Point defects in crystals that contain oxygen: search for a prescribed change in volume per atom

From a set of 9 point defects in crystals that contain oxygen, a crystal with a change in volume per atom of 1.93 % is sought, with a tolerance of 0.40 %. The change in volume per atom is computed for one candidate at a time using r2SCAN+D3(BJ) in the unnamed code. The following table gives the distance to the site's neighbours of each candidate, taken from previous calculations.

```
candidate  crystal structure                      defect  mean distance to neighbours (Å)
ZnAl2O4               spinel                    12.5% Se                           2.1410
Ba2ZrTiO6              Fm-3m   F-doped, cell of 40 atoms                           2.1646
SrBi2O6                P-31m   S-doped, cell of 27 atoms                           2.5155
LuVO4                 I4_1/a                    12.5% Se                           2.2630
SiO2                P4_2/mnm  Be-doped, cell of 48 atoms                           1.8102
TaBiO4                   P-1   P-doped, cell of 24 atoms                           2.5117
TaGaO4                  P2/c                     12.5% S                           2.3986
TiO2                I4_1/amd  Sc-doped, cell of 30 atoms                           2.0610
Mg3Zn2O5                R-3m  Bi-doped, cell of 70 atoms                           2.3088
```

The selection of candidates is guided by earlier results for point defects in crystals that contain oxygen, in which a larger distance to the site's neighbours mostly goes with a larger change in volume per atom. Bi-doped Mg3Zn2O5 is taken as the first candidate. The calculated change in volume per atom is 3.16 %. The target has been exceeded, which calls for a smaller distance to the site's neighbours. The next candidate is LuVO4 with 12.5% Se, with 2.2630 Å, and the result is 14.86 %. Contrary to expectation, the result for LuVO4 with 12.5% Se is further from the target. The distance to the site's neighbours alone does not account for the behaviour, and the search continues. Being above the target, this result points to a crystal with a smaller distance to the site's neighbours. Be-doped SiO2, whose distance to the site's neighbours is 1.8102 Å, gives -0.01 %. Since the result falls short of the target, the next candidate should have a larger distance to the site's neighbours. Sc-doped TiO2, at 2.0610 Å, is selected and yields 1.78 %. This crystal is therefore the one sought, and the search ends after four runs.